This record follows a search for the share of Na replaced by K that brings the band gap of Na6MnCl8 (Fm-3m) to 2.402 eV, within 0.001 eV. All runs used PBEsol in Quantum ESPRESSO. Calculations are available only at the following settings: 0, 33.3, 66.7, 83.3 and 100 %.

At 83.3 %, the first run gives 2.529 eV. Too high. Since one point says nothing about the direction, we make a second run at 66.7 %, which gives 2.469 eV. A linear estimate from the last two runs puts the target near 48 %. We use the closest available setting, 33.3 %, and get 2.405 eV. We are closer but not yet there, so the next run goes further, to 0 %, and gives 2.402 eV. The result lies within the tolerance, and no further runs are needed.

Here are all the runs from this section, in the order they were made.

| share replaced (%) | band gap (eV) |
|---|---|
| 83.3 | 2.529 |
| 66.7 | 2.469 |
| 33.3 | 2.405 |
| 0 | 2.402 |